The question here is at which thickness of a film with (11-20) faces the mean nearest-neighbour distance of GaInAsP (R3m) reaches 2.4703 Å, within 0.0020 Å, and we answer it with MACE-MPA-0 calculations in MACE. Keep in mind, though, that runs are possible at 4.1, 6.2, 8.3 and 10.3 Å and nowhere in between.

First we try 8.3 Å. That gives 2.4749 Å. That is too high, and from a single run we can't tell which way to move, so the second run goes at 4.1 Å. It gives 2.4485 Å. Now we know the target sits between 4.1 Å and 8.3 Å, so we try 6.2 Å, which lies between them, and get 2.4699 Å. That is close enough, and with three runs made the search is finished.